We determine at what biaxial strain in the (001) plane the in-plane stress of Ti4H5 (P-42m) comes to 0.43 GPa within a tolerance of 0.10 GPa. The calculations are carried out with CHGNet 0.3.0 in the chgnet package. The setup permits computations at -3, -1.5, +1.5 and +3 %, and no further settings are included in the series.

A first calculation at -3 % gives a value of -1.90 GPa. As the current result is too low and more stretching needs more tensile stress, the search continues on the side this indicates, with -1.5 %. That run gives -0.82 GPa. Fitting a straight line to the last two results suggests a setting of about +0.2 %. The run at +1.5 %, which is closest to this estimate, gives 0.21 GPa. Since the previous step was in the right direction but too short, we proceed to +3 %, where the result is 0.47 GPa. Since this falls inside the tolerance, the search ends, after four runs in total. If the runs are interpolated, the setting at which the value is exactly 0.43 GPa comes to about +2.77 %.